Finding a crystal with a target minimum direct gap among crystals of three elements

Among 11 crystals of three elements, we look for one whose minimum direct gap comes to 4.39 eV, with a tolerance of 0.10 eV. We compute the minimum direct gap candidate by candidate, using HSE06 in VASP 6.6.1. We first relax all structures with r2SCAN and then carry out the calculations on them. The following table gives the mean atomic mass for each candidate, which is known before the search.

| candidate | mean atomic mass (u) |
|---|---|
| CsCdI3 (cubic perovskite) | 125 |
| ScAlO3 (R32) | 24 |
| Zn3Se2S (P3m1) | 64 |
| Al2GaP3 (P3m1) | 36 |
| TiSn3S8 (R-3m) | 55 |
| MgCdTe2 (P-4m2) | 98 |
| MgZnS2 (I-42d) | 38 |
| Si4GeSn (P3m1) | 51 |
| GeSn3O8 (Pmmm) | 46 |
| ZnSnO3 (R3c) | 46 |
| Ga3B2N5 (I-4m2) | 30 |

The choice follows a trend from earlier results. In crystals of three elements, the minimum direct gap is mostly smaller when the mean atomic mass is higher.

1. We begin the search with TiSn3S8. Its minimum direct gap comes out as 1.45 eV.
2. With the result below the target, we turn to a lower mean atomic mass. The candidate ScAlO3 has a mean atomic mass of 24 u and gives 6.39 eV.
3. With the result above the target, we turn to a higher mean atomic mass. The candidate Si4GeSn has a mean atomic mass of 51 u and gives 0.94 eV.
4. A straight line through the last two results places the target at a mean atomic mass of about 34 u. Of the remaining candidates, Al2GaP3 comes closest (36 u), and it gives 3.03 eV.
5. A linear estimate from the last two results points to a mean atomic mass of about 26 u. Ga3B2N5 comes closest among those left, with 30 u, and gives 4.34 eV.

The search stops here, after five runs, because this crystal meets the target closely enough.